The aim here is to find the strain along [100] under uniaxial stress at which W3MoSi8 (C2/m) has a mean nearest-neighbour distance of 2.578 Å to within 0.001 Å. We address this with PET-MAD-S 1.6 in UPET. Runs are available at -2.25, -1.5, -0.75 and 0 % and at no other settings.

A first run at -0.75 % returns 2.583 Å.

The value so far is too high. Since stretching a crystal usually moves its atoms apart, the next run moved to -1.5 %, which gave 2.578 Å. The result falls within the tolerance, so this setting is the one we keep.